The task is to find, among 13 crystals of three elements, one whose density is 3.780 g/cm³ to within 0.200 g/cm³. Each candidate is calculated separately with PBEsol+U in VASP. The mean atomic mass of every candidate is already known and is listed below.

| candidate | structure | mean atomic mass (u) |
|---|---|---|
| ZrHf3O8 | P-42m | 62.9 |
| AlAuS2 | I-42d | 72.0 |
| Hg2SeS | P3m1 | 128.1 |
| MgBe3O4 | I-42m | 14.4 |
| Be3CoO4 | I-42m | 18.7 |
| GaCuSe2 | I-42d | 72.8 |
| Na2MoO4 | spinel | 29.4 |
| Mg3Zn2O5 | I4/mmm | 28.4 |
| SrTiO3 | cubic perovskite | 36.7 |
| FeSbI | Pmn2_1 | 101.5 |
| MgZnO2 | P-6m2 | 30.4 |
| SrTiO3 | I4/mcm | 36.7 |
| SrZrO3 | I4/mcm | 45.4 |

The choice is guided by earlier results for crystals of three elements, in which a higher mean atomic mass mostly comes with a higher density. Our first choice is FeSbI, and its density is 7.831 g/cm³. Since the value is too high, we choose Mg3Zn2O5, whose mean atomic mass is lower, at 28.4 u. Its result is 5.094 g/cm³. This is too high, so the next candidate should have a lower mean atomic mass: MgBe3O4, with 14.4 u. It gives 3.004 g/cm³. A linear estimate based on the last two results points to a mean atomic mass of about 19.6 u. We take Be3CoO4, whose mean atomic mass of 18.7 u is closest among those left, and get 3.915 g/cm³. This crystal meets the target of 3.780 g/cm³ within the tolerance, so it is the one we wanted.